For 14 crystals that contain potassium, a minimum direct gap of 1.3 eV is sought, within 0.2 eV. One candidate at a time is calculated, using r2SCAN in GPAW. Earlier calculations give the following values of mean nearest-neighbour distance for the candidates.

```
candidate	structure	mean nearest-neighbour distance (Å)
CsKPbH6O6	R3	1.31
K2NaRhF6	Fm-3m	2.20
K3Sb	Fm-3m	3.65
CsK2Bi	Heusler	3.80
KMgSb	P4/nmm	3.15
KHF2	I4/mcm	1.54
KNaCl2	P4/mmm	3.00
K3InF6	Fm-3m	2.33
RbK2BiCl6	Fm-3m	3.00
KAs4ClO6	P6/mmm	2.06
KCuTe	P4/nmm	2.95
K2GeSnBr6	Pm	2.74
KSnF3	cubic perovskite	2.52
KNaBeF4	P6_3	1.81
```

Among crystals that contain potassium, a larger mean nearest-neighbour distance has mostly been found together with a smaller minimum direct gap. The choice of candidates is guided by this. First, K3InF6 is calculated. The result is 6.3 eV. The value is too high. The next candidate, CsK2Bi, has a larger mean nearest-neighbour distance (3.80 Å). For it, 1.0 eV is obtained. A straight line through the last two results puts the target at a mean nearest-neighbour distance of about 3.72 Å. Of the crystals left, K3Sb comes nearest, with 3.65 Å. It gives 1.4 eV. This is the crystal that was looked for, and the search ends.